We look for the crystal among 10 crystals of four elements whose band gap is 4.1 eV, within 0.2 eV, and calculate the band gap of one candidate at a time with PBE in CP2K 2026.2. Before these calculations, the crystal structures had been relaxed with r2SCAN.

The known mean atomic mass of the candidates is collected in the following table.

| candidate | structure | mean atomic mass (u) |
|---|---|---|
| BaSn2PbO6 | P4/mmm | 67.79 |
| Zn2SiSnO6 | R3 | 37.35 |
| TaPb2BiO6 | C2/m | 90.03 |
| Si6GeSnO16 | C2 | 25.66 |
| Ca3CdC4O12 | P-1 | 23.63 |
| BaSrHf2O6 | P4/mmm | 67.79 |
| CsRb3Pt2Cl12 | P-4m2 | 66.94 |
| Ru2Mo2CN3 | P3m1 | 56.01 |
| ZrTaSiGe | Pmm2 | 93.22 |
| HfGe3Sn2S9 | Cmmm | 61.49 |

Earlier results indicate that, within crystals of four elements, the band gap is mostly smaller where the mean atomic mass is higher. This trend guides the selection.

The first candidate is ZrTaSiGe, and its band gap is 0.0 eV. Too low, so we pick a crystal with a lower mean atomic mass. The choice is Zn2SiSnO6, at 37.35 u, which gives 2.4 eV. To raise the result, the next candidate is Ca3CdC4O12, whose mean atomic mass of 23.63 u is lower. It gives 4.2 eV. This crystal is the one the search looks for, so the search ends.